**Screening crystals of two elements for a chosen Fermi velocity**

The task: find which of 8 crystals of two elements reaches a Fermi velocity of 5.21 ×10⁵ m/s, within 0.10 ×10⁵ m/s, calculating one candidate at a time with vdW-DF2 in SIESTA 5.4.2. The crystal structures come from an earlier relaxation with LDA.

Known values of mean atomic mass for the candidates:

| candidate | mean atomic mass (u) |
|---|---|
| FePd (P4/mmm) | 81 |
| FeRu (Cmmm) | 78 |
| SeS (P4/mmm) | 56 |
| FeRh (Cmmm) | 79 |
| MoAs (NiAs type) | 85 |
| MoN (NiAs type) | 55 |
| MoP (NiAs type) | 63 |
| CoPd (P-3m1) | 83 |

The choice is guided by earlier results for crystals of two elements: where the mean atomic mass is higher, values of Fermi velocity are mostly lower.

1. The first result, for SeS, is 14.35 ×10⁵ m/s.
2. The value is too high, so MoAs is tried next for its higher mean atomic mass of 85 u. It gives 5.27 ×10⁵ m/s.

This crystal is the one looked for, found after two runs.